Among 15 crystals that contain ruthenium, we look for a density of states near the Fermi level of 0.529 states/eV per atom, within 0.030 states/eV per atom. The density of states near the Fermi level of each candidate is calculated in turn, with r2SCAN+rVV10 in VASP. Keep in mind that the structures were not relaxed with the same method: the relaxation was done with PBE.

We do know one thing in advance: the mean atomic mass of each candidate, listed below.

```json
[
  {"candidate": "Ba2TaRuO6", "structure": "Fm-3m", "mean atomic mass (u)": 65.3},
  {"candidate": "MnRuP2", "structure": "Pmc2_1", "mean atomic mass (u)": 54.5},
  {"candidate": "BaSrRu2O6", "structure": "P4/mmm", "mean atomic mass (u)": 52.3},
  {"candidate": "ScHfRu2", "structure": "P4/mmm", "mean atomic mass (u)": 106.4},
  {"candidate": "CoNiRuSi6", "structure": "P3m1", "mean atomic mass (u)": 43.0},
  {"candidate": "AgPtRu3", "structure": "R3m", "mean atomic mass (u)": 121.2},
  {"candidate": "RuWN2", "structure": "P4/mmm", "mean atomic mass (u)": 78.2},
  {"candidate": "BaCuRuAs2", "structure": "I-4m2", "mean atomic mass (u)": 90.4},
  {"candidate": "La2TiRuO6", "structure": "P4/mmm", "mean atomic mass (u)": 52.3},
  {"candidate": "Ru4SiGe", "structure": "P-6m2", "mean atomic mass (u)": 84.2},
  {"candidate": "YHfRu2", "structure": "P4/mmm", "mean atomic mass (u)": 117.4},
  {"candidate": "Ru2MoSi4Ge2", "structure": "Cm", "mean atomic mass (u)": 61.7},
  {"candidate": "IrRuSi4", "structure": "R-3m", "mean atomic mass (u)": 67.6},
  {"candidate": "RuBiO3", "structure": "R3m", "mean atomic mass (u)": 71.6},
  {"candidate": "La2Ru2I", "structure": "P6_3/mmc", "mean atomic mass (u)": 121.4}
]
```

Among crystals that contain ruthenium, a higher mean atomic mass has mostly gone with a higher density of states near the Fermi level in earlier results. This tells us where to look first. The first candidate is Ru4SiGe, and its density of states near the Fermi level comes out as 0.889 states/eV per atom. Too high. We therefore choose La2TiRuO6, with a lower mean atomic mass of 52.3 u, and obtain 0.225 states/eV per atom. A straight line through the last two results puts the target at a mean atomic mass of about 66.9 u. Of the candidates left, IrRuSi4 comes nearest, with 67.6 u, and it gives 0.515 states/eV per atom. This crystal meets the target of 0.529 states/eV per atom within the tolerance, so it is the one we were looking for. The search took three runs.